## Finding the biaxial strain in the (001) plane that gives NaAlH4 (I4_1/a) a target minimum direct gap

This workflow looks for the biaxial strain in the (001) plane that brings the minimum direct gap of NaAlH4 (I4_1/a) to 7.21 eV, with a tolerance of 0.01 eV. The calculations use G0W0@PBE in VASP 6.6.1. The calculations start from structures that were relaxed earlier with PBE. No run can be made at settings other than -4.5, -3, -1.5 and 0 %.

At -3 %, the first calculation gives 7.05 eV.

The result lies below the target. With only one run, the direction is not yet known, so the next run is placed at 0 %. It gives 7.21 eV.

With this result inside the tolerance, the workflow stops, having used two runs in total.